Here, 13 crystals that contain lanthanum are candidates. One of them should have a maximum zone-centre phonon frequency without LO shift of 605 cm⁻¹, within 20 cm⁻¹. The candidates are calculated one by one with MACE-MPA-0, using MACE 0.3.16. The bulk modulus of each candidate is known from earlier calculations. The values are listed below.

| candidate | bulk modulus (GPa) |
|---|---|
| Ba2La2CuO6 (I4/mmm) | 93.4 |
| La2MnAl8 (P4/mmm) | 72.5 |
| Na2La2Sb2O (Imm2) | 48.2 |
| LaMgSi (I4_1md) | 58.6 |
| LaCeH6 (R-3m) | 77.3 |
| La2P (I4/mmm) | 63.6 |
| CaLa2ZrO6 (P2_1/c) | 126.9 |
| La5ScO9 (R3) | 83.5 |
| La2Al4Ni3Ag3 (Amm2) | 86.7 |
| LaMg2Al3 (P6/mmm) | 56.8 |
| KLaGeO4 (P4/nmm) | 99.5 |
| LaGa2Pd (Cmmm) | 70.8 |
| NaLaZr2O6 (P4/mmm) | 166.4 |

Earlier results are available for crystals that contain lanthanum. They show that those with a higher bulk modulus mostly have a higher maximum zone-centre phonon frequency without LO shift, and the candidates are chosen accordingly.

1. The first choice is La5ScO9, with a result of 579 cm⁻¹.
2. Too low a value is found. Next comes La2Al4Ni3Ag3, whose bulk modulus is higher, at 86.7 GPa. The result is 335 cm⁻¹.
3. The result for La2Al4Ni3Ag3 does not follow the rule of thumb. It is further from the target. More than the bulk modulus must matter. The search continues. Since the result is below the target, a crystal with a higher bulk modulus comes next. CaLa2ZrO6, at 126.9 GPa, gives 622 cm⁻¹.

With this crystal, the search is complete after three runs.